Among 9 crystals that contain selenium, we seek one with a minimum direct gap of 2.40 eV within 0.07 eV. The calculations use PBEsol+SOC as implemented in VASP, one candidate at a time. The geometries come from an earlier relaxation with PBEsol. The mean atomic mass is already known for every candidate, as listed below.

| candidate | mean atomic mass (u) |
|---|---|
| Mg4Se3S (P-43m) | 45.77 |
| Al4TeSeS2 (Pm) | 47.33 |
| BeSe (NiAs type) | 43.99 |
| Mg3HgSeS3 (P3m1) | 56.08 |
| Cd3HgSeS3 (P3m1) | 89.12 |
| HgPbSeS (P3m1) | 129.71 |
| In4TeSeS2 (Pm) | 91.25 |
| Ga4TeSeS2 (Pm) | 68.70 |
| Zn3HgSeS3 (P3m1) | 71.49 |

Previous results on crystals that contain selenium indicate that the minimum direct gap is mostly smaller where the mean atomic mass is higher. The search relies on this trend.

The first candidate is Cd3HgSeS3. Its minimum direct gap comes out as 0.27 eV. The result is too low. We therefore pick a crystal with a lower mean atomic mass: BeSe, at 43.99 u. It gives 2.36 eV. With this result inside the tolerance, the search identifies this crystal and stops.